Screening films that contain arsenic for a target electron affinity

This search looked for a crystal among 11 films that contain arsenic whose electron affinity was 3.61 eV to within 0.05 eV. Each candidate was calculated separately with PBE in GPAW 26.7.0.

The following values of band gap, one per candidate, came from earlier calculations.

```
candidate,crystal structure,film,band gap (eV)
AlIn2AsP2(100),Imm2,4.2 Å,1.9
Al2GaAs2P(010),Cm,4.0 Å,2.0
Al2GaAsP2(010),Imm2,5.9 Å,0.3
In3Sb2As(010),Imm2,13.8 Å,0.2
B3AsN2(100),Imm2,7.1 Å,1.4
CaZn2As2(10-11),P-3m1,6.4 Å,0.9
Al3As2P(11-20),P3m1,6.0 Å,0.4
AgBiAsI(11-20),P3m1,4.3 Å,1.2
Al3AsP2(100),I-4m2,9.9 Å,0.9
Al2AsP(11-20),R3m,11.9 Å,1.1
CuAsS(010),Pnma,5.7 Å,0.9
```

The choice was guided by earlier results for films that contain arsenic: in most of them, a larger band gap came with a smaller electron affinity.

The search began with Al3AsP2(100), whose electron affinity came out as 4.62 eV. Since the last result exceeded the target, Al2GaAs2P(010) was tried next, as its band gap of 2.0 eV was larger. It gave 3.51 eV. The last two results, joined by a straight line, suggested a band gap of about 1.9 eV. The next run was therefore for AlIn2AsP2(100), at 1.9 eV, and gave 3.59 eV. This crystal was accepted as the one sought, which ended the search.